A search of crystals of space group Pm that contain sulfur for a prescribed shear modulus

This entry searches 12 crystals of space group Pm that contain sulfur for a shear modulus of 23 GPa, allowing a deviation of 1 GPa. Each candidate is calculated separately with PET-MAD-S 1.6 in UPET 0.3.1.

Earlier calculations provide the mean nearest-neighbour distance for every candidate. These values are given in the following table.

```
candidate    mean nearest-neighbour distance (Å)
MgCu3SeS3                                 2.2812
Pt2Te2SeS                                 2.5508
Sn2Te2SeS                                 2.7600
ZnCd3TeSe2S                               2.5328
ZnCdHg2S4                                 2.4457
Zn4TeSeS2                                 2.3938
Cd3Sn2PbS6                                2.7225
ZnCd3TeSeS2                               2.5233
MgZn2CdS4                                 2.3713
Zn6TeSe3S2                                2.4054
Cd4Te2SeS                                 2.6516
Mg6Al3BS12                                2.2328
```

Among crystals of space group Pm that contain sulfur, a larger mean nearest-neighbour distance has generally gone together with a lower shear modulus in earlier results, and the search makes use of this.

Starting with Zn4TeSeS2, one obtains a shear modulus of 29 GPa. Being too high, this result points to a crystal with a larger mean nearest-neighbour distance. The choice falls on Pt2Te2SeS (2.5508 Å), which yields 23 GPa. This crystal therefore meets the requirement, and the search ends.